## Searching crystals of space group P4/mmm for a chosen Grüneisen parameter

The goal here is to find, among 12 crystals of space group P4/mmm, a crystal with a Grüneisen parameter of 1.7, within 0.1. Each candidate is calculated separately with r2SCAN in VASP 6.6.1.

We start from the shear modulus of each candidate, which earlier calculations have already provided:

```json
[
  {"candidate": "TaPd", "shear modulus (GPa)": 78},
  {"candidate": "MnFe", "shear modulus (GPa)": 164},
  {"candidate": "TaPt", "shear modulus (GPa)": 125},
  {"candidate": "TiAlN2", "shear modulus (GPa)": 197},
  {"candidate": "K2NiCl4", "shear modulus (GPa)": 10},
  {"candidate": "CaCdF4", "shear modulus (GPa)": 39},
  {"candidate": "K2PtCl4", "shear modulus (GPa)": 9},
  {"candidate": "K2PdCl4", "shear modulus (GPa)": 9},
  {"candidate": "TiAl", "shear modulus (GPa)": 78},
  {"candidate": "TiGaN2", "shear modulus (GPa)": 142},
  {"candidate": "VGa", "shear modulus (GPa)": 74},
  {"candidate": "SrAuO2", "shear modulus (GPa)": 49}
]
```

Earlier results for crystals of space group P4/mmm show that those with a higher shear modulus mostly have a larger Grüneisen parameter. We use this to guide the choice of the next candidate.

The search starts with SrAuO2, which gives 2.0.

Too high. The next choice is K2PtCl4, with a lower shear modulus of 9 GPa, and it yields 1.3.

The linear estimate from the last two results is a shear modulus of about 32 GPa. The closest remaining candidate is CaCdF4, with 39 GPa, and it yields 1.8.

That is close enough to 1.7, and the search among the crystals is complete.